Runs with PBEsol in VASP 6.6.1 determine at which share of Ge replaced by Ti the formation energy of GeO2 (P3_221) equals −2.111 eV/atom, within 0.070 eV/atom. Our setup supports runs at 0, 33.3, 66.7 and 100 % only.

At 100 %, the first calculation yields −3.038 eV/atom. An extreme setting gives the first value, and that value is too low. The search therefore continues on the one remaining side with 33.3 %, which returns −2.151 eV/atom. That is within the tolerance, which ends the search after two runs.